We look for the pressure that brings the volume per atom of Sr2ZrNbO6 (P4/mmm) to 13.111 Å³, within 0.050 Å³, using PBEsol calculations in GPAW. Each candidate setting must come from this list: 0, 5, 10 and 15 GPa.

Starting at 10 GPa, we get 12.799 Å³. The current value is too low. It is known that pressure lowers the volume per atom, so the search shifts to 0 GPa and finds 13.473 Å³.

Drawing a straight line through the two latest points puts the target near 5.4 GPa. At 5 GPa, the nearest setting we can use, the value is 13.114 Å³. This one is within the tolerance, and the search finishes.